**Finding the strain along [1-100] under uniaxial stress that gives CdCN2 (R-3m) its wanted volume per atom**

We ask at which strain along [1-100] under uniaxial stress the volume per atom of CdCN2 (R-3m) reaches 13.193 Å³, within 0.006 Å³, and answer this with calculations using PBEsol in VASP. Runs are available at -0.75, 0, +0.75 and +1.5 % and at no other settings.

We begin at +0.75 % and obtain 13.151 Å³.

The current result is too low, and stretching a crystal usually gives it more volume. The next run therefore uses +1.5 % and yields 13.194 Å³.

The value now falls within the tolerance, which ends the search after two runs.